The aim is to find, among 10 point defects in crystals that contain gallium, one with a change in volume per atom of −1.79 % to within 0.20 %. I compute the change in volume per atom for one candidate at a time using PET-MAD-S 1.6+D3(BJ) in UPET 0.3.1.

For each candidate, earlier calculations provide the distance to the site's neighbours, which I list below.

\begin{tabular}{lrrr}
\hline
candidate & crystal structure & defect & mean distance to neighbours (Å) \\
\hline
Y3Al2GaIn2N8 & Cm & Zr-doped, cell of 32 atoms & 2.23 \\
Ga3AlAs4 & P-4m2 & 16.7\% Sn, +1\% biaxial strain in the (001) plane & 2.60 \\
AlGaIn2P4 & Cm & 12.5\% Si, −2\% biaxial strain in the (001) plane & 2.28 \\
Ga3InSe2S2 & P3m1 & 25\% Sb & 2.67 \\
Al4GaSb5 & R3m & Si-doped, cell of 40 atoms & 2.45 \\
Ga3As2P & Imm2 & N-doped, cell of 30 atoms & 2.04 \\
GaSb & zinc blende & Cd-doped, cell of 32 atoms & 2.74 \\
AlGaSbAs & P3m1 & Te-doped, −2\% biaxial strain in the (0001) plane, cell of 36 atoms & 2.66 \\
GaCuSe2 & I-42d & Zn-doped, cell of 40 atoms & 2.45 \\
AlGa2InAs4 & R3m & Sb-doped, cell of 32 atoms & 2.59 \\
\hline
\end{tabular}

Earlier results for point defects in crystals that contain gallium show that those with a larger distance to the site's neighbours mostly have a larger change in volume per atom. I use this trend to guide the choice of the next candidate.

I begin with Ga3AlAs4 with 16.7% Sn and find a change in volume per atom of 2.37 %.

With the result above the target, I move to Zr-doped Y3Al2GaIn2N8, whose distance to the site's neighbours of 2.23 Å is smaller. The calculation gives −1.82 %.

Zr-doped Y3Al2GaIn2N8 meets the target with −1.82 %, reached after two runs.